In this exercise we look for the biaxial strain in the (111) plane at which LaAlO3 (cubic perovskite) has a strain normal to the plane of −1.1 %, within 0.1 %. The calculations are done with PBEsol in VASP. Runs are available only at -2.4, -1.2, +1.2 and +2.4 %, and no intermediate settings may be used.

At −2.4 %, the starting point, the result is 1.2 %. So far the value is too high. Since a crystal that is stretched in a plane usually gets thinner across it, the next setting should lie on the side that corrects this, and we therefore try −1.2 %, which gives 0.6 %.

A linear estimate from the last two points puts the target at roughly +2.2 %, so the next run is at +2.4 %, the nearest setting we can use. It yields −1.1 %. This is within the tolerance of the target, so the search ends here.